Task: find the strain along [001] under uniaxial stress at which the Fermi velocity of TiWSi2 (Imm2) reaches 5.38 ×10⁵ m/s, within 0.01 ×10⁵ m/s. Each run calculates the Fermi velocity with PBE in CP2K. Geometries were relaxed with PBEsol in a preceding step. Runs are possible only at -1, -0.5, 0, +0.5 and +1 %.

The first run, at 0 %, gives 5.33 ×10⁵ m/s. To find the direction from a result that is too low, a second run is made at −1 %, giving 5.41 ×10⁵ m/s.

The linear estimate from the last two runs is about −0.62 %. The next run uses the nearest available setting, −0.5 %, and gives 5.38 ×10⁵ m/s. This meets the target 5.38 ×10⁵ m/s within the tolerance. The search ends here, after three runs.